At which pressure does the Grüneisen parameter of Mo (bcc) come to 1.705, within a tolerance of 0.005? Calculations with PBE, carried out in VASP 6.6.1, are used to answer this. Runs were possible at 0, 2.5, 5 and 7.5 GPa only, and the discussion below is confined to these settings.

The search begins at 7.5 GPa, where the result is 1.595.
The value obtained at the extreme setting used first is too low. This leaves only the settings on one side to be examined, beginning with 2.5 GPa, for which the calculation gives 1.664.
From the last two runs, a linear estimate gives about -0.5 GPa. Of the available settings, 0 GPa lies closest, and it yields 1.702.
This is sufficiently close to the target value of 1.705, and the search ends here.